**Searching among crystals of space group I4/mmm for a wanted band gap**

Among 11 crystals of space group I4/mmm, I searched for the one whose band gap is 6.205 eV, with a tolerance of 0.200 eV. I calculated the band gap for each candidate in turn using r2SCAN+rVV10 in VASP. For the geometry of each crystal I used structures relaxed earlier with r2SCAN+D3(BJ).

Before calculating anything, I listed the known mean atomic mass of every candidate.

```json
[
  {"candidate": "HgCl", "mean atomic mass (u)": 118},
  {"candidate": "InSe", "mean atomic mass (u)": 97},
  {"candidate": "Na2La2AsCl5", "mean atomic mass (u)": 58},
  {"candidate": "WP2", "mean atomic mass (u)": 82},
  {"candidate": "AuCl", "mean atomic mass (u)": 116},
  {"candidate": "WAs2", "mean atomic mass (u)": 111},
  {"candidate": "Na2La2SbCl5", "mean atomic mass (u)": 62},
  {"candidate": "LiCl", "mean atomic mass (u)": 21},
  {"candidate": "Na2La2BiCl5", "mean atomic mass (u)": 71},
  {"candidate": "PdBi2", "mean atomic mass (u)": 175},
  {"candidate": "SnF4", "mean atomic mass (u)": 39}
]
```

Among crystals of space group I4/mmm, a higher mean atomic mass mostly goes with a smaller band gap, according to earlier results. This helped me decide which candidate to try.

The search started with WAs2, whose band gap turned out to be 0.000 eV.

This was too low, so I chose a crystal with a lower mean atomic mass next: LiCl, whose mean atomic mass is 21 u. It gave 6.309 eV.

I took this crystal as the answer, having made two runs.